To find the strain along [100] under uniaxial stress that brings the volume per atom of TiWO4 (Cmmm) to 10.715 Å³ within 0.010 Å³, a series of LDA calculations was run in SIESTA 5.4.2. Calculations are, however, available only at 0, +1.2, +2.4 and +3.6 %, so the answer must be drawn from these settings alone.

The first run, at +2.4 %, gives 10.635 Å³. It is known that stretching a crystal usually gives it more volume. As the result obtained so far is too low, the search moves accordingly to +3.6 %, where the value is 10.714 Å³. With the target met to within the tolerance, nothing further is required.